To find the thickness of a film with (110) faces at which the work function of Ti2Zn (I4/mmm) comes to 3.295 eV (within 0.002 eV), I did a series of RPBE calculations with SIESTA 5.4.2. The crystal structures were relaxed with PBE before these calculations. For the setting itself, the options are limited to 4.3, 6.4, 8.5 and 10.6 Å.

First I tried 6.4 Å and got 3.290 eV. The value was below the target, so I added a run at 10.6 Å to see the direction. That gave 3.307 eV.

With the target between the values at 6.4 Å and 10.6 Å, the next setting was 8.5 Å, which gave 3.296 eV. That was close enough, so the search ended after three runs.